Finding the biaxial strain in the (001) plane that gives Sn3Se2S4 (Cm) a chosen minimum direct gap

Using r2SCAN+D3(BJ) in VASP, we look for the biaxial strain in the (001) plane at which Sn3Se2S4 (Cm) has a minimum direct gap of 1.337 eV, give or take 0.006 eV. Only the settings -2.25, -1.5, -0.75 and 0 % can be used for runs.

We start at 0 % and obtain 1.418 eV. With the first result too high and the first setting already at the edge of the range, there is only one direction left to search. Running -1.5 % next gives 1.336 eV. This meets the target within the tolerance, and the search is complete after two runs. Exactly 1.337 eV would correspond to about -1.482 %, interpolated between the runs.